Finding the share of In replaced by Al that gives In3AsP2 (Cm) a chosen density

We want the density of In3AsP2 (Cm) at 3.65 g/cm³, within 0.10 g/cm³. Calculations with PBE+D3 in CP2K tell us which share of In replaced by Al achieves this. Runs are available at 0, 33.3, 66.7, 83.3 and 100 % and at no other setting, so the answer must be one of these.

Our first setting is 83.3 %. It gives 3.25 g/cm³.

Too low. With only one run we lack a direction, so we calculate at 66.7 % and find 3.66 g/cm³.

This is within the tolerance, so the search stops here.

Exactly 3.65 g/cm³ corresponds, by interpolation between the runs, to about 67.1 %.